# Adjusting pressure to reach a target minimum direct gap in NaBH4O4 (P2_1/c)

At which pressure does NaBH4O4 (P2_1/c) have a minimum direct gap of 4.972 eV, to within 0.010 eV? Calculations with LDA in GPAW 26.7.0 are used to answer this. All structures come from an earlier relaxation with PBE+D3(BJ). We can run the calculations at 0, 0.5, 1 and 2 GPa, and at no other settings.

The search begins at 0 GPa, which gives 4.862 eV.

Too low at the extreme setting means the remaining settings are all on one side. The next run uses 1 GPa and returns 4.977 eV. The search is complete after two runs, since the value meets the tolerance.